**Finding a suitable density of states near the Fermi level among crystals that contain tellurium**

The task is to find, among 8 crystals that contain tellurium, a crystal whose density of states near the Fermi level is 1.144 states/eV per atom, to within 0.030 states/eV per atom. Each candidate is calculated in turn with vdW-DF-cx in SIESTA 5.4.2. These calculations start from structures that had been relaxed with r2SCAN+D3(BJ), not with the method used for the values themselves.

The table below gives the known mean atomic mass of each candidate.

| candidate | structure | mean atomic mass (u) |
|---|---|---|
| TiTe2 | P6_3/mmc | 101.02 |
| NbAlTe2Se2 | P-6m2 | 88.84 |
| ZrSnTe4 | P-3m1 | 120.06 |
| NbTlTe2Se2 | P-6m2 | 118.40 |
| NbGaTe2Se2 | P-6m2 | 95.96 |
| Sb2Te | P-3m1 | 123.71 |
| YNbTe2Se2 | P-6m2 | 99.16 |
| ScNbTe2Se2 | P-6m2 | 91.83 |

Since earlier results for crystals that contain tellurium show that a higher mean atomic mass mostly goes with a lower density of states near the Fermi level, we can use the mean atomic mass to guide the choice.

The first candidate is ZrSnTe4, with a density of states near the Fermi level of 0.330 states/eV per atom.

As the value falls short of the target, a crystal with a lower mean atomic mass is chosen next. This is NbGaTe2Se2, at 95.96 u, and the result is 1.136 states/eV per atom.

This matches the target within the tolerance, so this crystal is the one we were looking for.